Finding the share of Ru replaced by Cu that gives ScRu (CsCl type) a target entropy at 298 K

Runs with PBEsol in VASP are used to find the share of Ru replaced by Cu at which the entropy at 298 K of ScRu (CsCl type) equals 36.97 J/(K·mol of atoms) within 0.30 J/(K·mol of atoms). Calculations are available only at the following settings: 0, 25, 50, 75 and 100 %.

A first calculation at 75 % yields 34.97 J/(K·mol of atoms). The value is below the target, but the direction is not yet known, so we try 100 %. This gives 36.98 J/(K·mol of atoms). Here the result meets the tolerance, and the search ends.